# Tuning the Drude plasma energy of VNi2 (Immm) by pressure

The aim of this search is to find the pressure at which the Drude plasma energy of VNi2 (Immm) reaches 5.282 eV, within 0.006 eV. Each setting is checked by a calculation with PBE in VASP 6.6.1. Runs are possible only at the following settings: 0, 1.5, 3 and 4.5 GPa.

The initial run is made at 1.5 GPa and returns 5.243 eV. As the result is too low and the direction of change is not yet known, the workflow tries 0 GPa next and obtains 5.197 eV. Following a straight line through the previous two runs, the target should lie near 2.8 GPa. The nearest setting that can be used is 3 GPa, and it yields 5.279 eV. With this, the target of 5.282 eV is met within the tolerance, and no further runs are needed.